This section determines the share of Y replaced by Ga at which the volume per atom of Y2Sc3N5 (C2/m) equals 10.6 Å³ to within 0.1 Å³, using PBEsol calculations in VASP. The set of settings at which runs are possible is limited to 0, 25, 50, 75 and 100 %.

At 25 %, the first calculation yields 12.1 Å³. As the result is too high and its dependence on the setting is not yet known, a second run follows at 0 %, which yields 12.5 Å³.

As the previous step increased the distance from the target, the next run is made at 50 %, on the opposite side, with the result 11.6 Å³. The last step went in the right direction but not far enough. The next run, at 100 %, further along, gives 10.6 Å³. Since this is within the tolerance, the search terminates here, having required four runs.